The volume per atom of Ir (fcc) depends on the share of Ir replaced by Cu. The setting at which it reaches 11.325 Å³, within 0.100 Å³, is located here by calculations with PBEsol in VASP. The available settings are restricted to 0, 25, 50, 75 and 100 %, and no intermediate values can be computed.

The first run, at 50 %, gives 12.908 Å³.

As the result is too high and its dependence on the setting is not yet known, a second run is carried out at 100 %. The value obtained is 11.349 Å³. The result is thus close enough to the target, and the search is complete after two runs.